Finding the biaxial strain in the (001) plane that gives SiGe2SnO8 (C2/m) a chosen minimum direct gap

The aim is to find the biaxial strain in the (001) plane at which SiGe2SnO8 (C2/m) has a minimum direct gap of 1.839 eV, within 0.020 eV. The runs use PBEsol in VASP. Calculations are available only at -1, -0.5, 0, +0.5 and +1 %.

The search starts at -1 %. This gives 2.005 eV. A result that is too high at an extreme setting leaves settings on one side only. The search therefore continued with 0 %. This run gave 1.829 eV. The result lies within the tolerance. No further runs were needed.